Question: at which strain along [010] under uniaxial stress does the transverse strain of LaHfNO2 (I2_12_12_1) reach -0.6 %, within 0.1 %? Answered by calculations with PBEsol in the unnamed plane-wave code. Settings that can be run are limited to -2, -1, +1 and +2 %.

First run at +1 %: -0.3 %. So far the value is too high. The next run uses +2 %, chosen because a crystal that is stretched in one direction usually shrinks across it. It gives -0.6 %. That meets the target -0.6 % within tolerance. Search stopped after two runs.